Calculations with WC, performed in Quantum ESPRESSO, are used to determine the biaxial strain in the (110) plane at which MgTe (zinc blende) attains a mean nearest-neighbour distance of 2.785 Å, to within 0.001 Å. The set of settings at which calculations were possible is limited to -0.5, 0, +0.5 and +1 %.

The starting point is 0 %, for which the calculation returns 2.792 Å. At this stage the result is too high. It is known that stretching a crystal usually moves its atoms apart, and the search therefore moves to -0.5 %. This setting gives 2.785 Å. The target is thus reached within the tolerance, and the search ends here.